At which biaxial strain in the (001) plane does the density of Si2N2O (Cmc2_1) come to 2.87 g/cm³, within 0.01 g/cm³? Calculations with PET-OMat-S, carried out in UPET 0.3.1, are used to answer this. Calculations can be carried out only at the following settings: -3, -2, -1 and 0 %.

The first run, at -2 %, gives 2.84 g/cm³.

The current value is too low. It is known that stretching a crystal usually lowers its density, so the search continues with -3 %, which yields 2.89 g/cm³. The target of 2.87 g/cm³ lies between the results for -3 % and -2 %, which are neighbouring settings, but neither result is within the tolerance. The closer of the two is -3 %, with 2.89 g/cm³. A straight line between the two results reaches the target at about -2.6 %.